Tuning the lattice parameter c of Zr3TiSe2O6 (Pm): a search over pressure

At which pressure does the lattice parameter c of Zr3TiSe2O6 (Pm) come to 8.6088 Å, within 0.0300 Å? Calculations with r2SCAN, run in VASP 6.6.1, are used to find out. Runs can be carried out at 0, 3, 6 and 12 GPa, and nowhere in between.

The initial calculation, at 0 GPa, returns 8.8947 Å. At this stage the result is too high. It is known that pressure usually shortens the lattice parameters, so the search moved to 6 GPa, which gave 8.6212 Å. That is close enough to the target of 8.6088 Å, and the search stops after two runs.